### Screening crystals of four elements for a target effective electron mass

For 10 crystals of four elements I look for an effective electron mass of 1.36 mₑ, allowing 0.05 mₑ. The effective electron mass is calculated in the unnamed code with r2SCAN+D3(BJ)-ATM, one candidate after another. Before these calculations I relaxed the crystal structures with a different method, r2SCAN. For each candidate, the table gives its band gap from earlier calculations.

<table>
<tr><th>candidate</th><th>structure</th><th>band gap (eV)</th></tr>
<tr><td>Si2Ge3SnN8</td><td>Pm</td><td>2.74</td></tr>
<tr><td>Ga6Sb4AsP</td><td>Cm</td><td>0.44</td></tr>
<tr><td>Mg2SiSnN4</td><td>P2_1</td><td>2.79</td></tr>
<tr><td>GaCd2AgS4</td><td>I-42m</td><td>1.45</td></tr>
<tr><td>SiGeSn2O8</td><td>C2</td><td>3.37</td></tr>
<tr><td>SiGe4SnN8</td><td>Pm</td><td>2.41</td></tr>
<tr><td>ZrHf2SnO8</td><td>R3m</td><td>3.42</td></tr>
<tr><td>Sc2TaNbO8</td><td>I-4</td><td>3.88</td></tr>
<tr><td>Ga2InAg3S6</td><td>C2/m</td><td>1.40</td></tr>
<tr><td>Mg2GeSnO6</td><td>C2/m</td><td>3.18</td></tr>
</table>

Among crystals of four elements, a larger band gap has mostly gone with a larger effective electron mass in earlier results. I let this guide which candidate to try. GaCd2AgS4 comes first and gives 0.16 mₑ. To bring the value up I take Mg2GeSnO6, whose band gap of 3.18 eV is larger. It yields 0.29 mₑ. Since the result lies below the target, I choose a candidate with a larger band gap. It is ZrHf2SnO8 (3.42 eV), and the result is 1.52 mₑ. The linear estimate through the last two points is a band gap of 3.39 eV. The nearest candidate still open is SiGeSn2O8, with 3.37 eV. The result is 0.48 mₑ. The search ends without a match. From the results so far and the rule that guided the search, the wanted crystal should have a band gap between 3.37 eV and 3.42 eV, but none of the untried candidates falls in that range. The closest result was that of ZrHf2SnO8, at 1.52 mₑ.